## Picking a crystal from crystals of space group P3m1 by its minimum direct gap

This page records a search among 15 crystals of space group P3m1 for a minimum direct gap of 3.3 eV (tolerance 0.1 eV). Calculations were done one by one with HSE06@PBE in GPAW 26.7.0. All structures come from an earlier relaxation with PBEsol. The table below lists the mean atomic mass of each candidate, which was already known.

| candidate | mean atomic mass (u) |
|---|---|
| Li3Ag3BrCl5 | 50 |
| ZnSiCS | 34 |
| La2AsN | 92 |
| Mg2Zn3Cd3O8 | 44 |
| InB2N3 | 30 |
| Ba3SrTaNbO9 | 61 |
| Zn3Cd3SeS5 | 64 |
| Ca2BiCl | 81 |
| GaAl3N4 | 26 |
| YAl7N8 | 24 |
| ZnSiN2 | 30 |
| Hf2Cd3SnO9 | 64 |
| MgCd5S6 | 65 |
| Al3AsP2 | 36 |
| Zn4TeSe2S | 72 |

For crystals of space group P3m1, earlier results point to a pattern: a higher mean atomic mass usually comes with a smaller minimum direct gap. That is what I went by here.

I began with Zn3Cd3SeS5 and got 2.2 eV.

Since the result is below the target, I picked Mg2Zn3Cd3O8, with a lower mean atomic mass of 44 u. Its result is 1.7 eV.

The result for Mg2Zn3Cd3O8 moved away from the target, against the rule of thumb, so mean atomic mass is not all that counts. I continued the search. To bring the value up I chose YAl7N8, with a lower mean atomic mass (24 u). It gives 3.9 eV.

Since the result is above the target, I picked Al3AsP2, with a higher mean atomic mass of 36 u. Its result is 3.2 eV.

This crystal fits the target within the tolerance, and I stopped the search after four runs.